**A target Young's modulus among crystals that contain tungsten**

The question now is which of 11 crystals that contain tungsten has a Young's modulus of 174 GPa, to within 10 GPa. I calculate the Young's modulus with PET-OMat-S in UPET, one candidate at a time.

Here is the formation energy of each candidate, as found in earlier calculations.

```
candidate	formation energy (eV/atom)
Ta5WC6 (C2/m)	-0.4877
TaW2Si6 (Fmmm)	-0.3450
Pt6WMo2 (C2/m)	-0.3699
TaAl10W (P312)	-0.1630
NbWMoC3 (Amm2)	-0.1992
Hf2WMoN4 (C2/m)	-0.8496
Co4Ru2WMo (Amm2)	-0.0720
CrWMo2N4 (P3m1)	-0.4213
Co2Cu3IrWMo (Pm)	0.1382
AlCo4W (F-43m)	-0.0655
ZrAl2W3C2 (P3m1)	-0.2077
```

Within crystals that contain tungsten, earlier results point to a trend: the formation energy and the Young's modulus mostly move in opposite directions. I choose the next candidate with this in mind. For Ta5WC6, the first candidate, I find 450 GPa. Since the value lies above the target, I choose a crystal with a higher formation energy. This is Co2Cu3IrWMo (0.1382 eV/atom), which gives 180 GPa. That is within the tolerance, so this is the crystal I was looking for.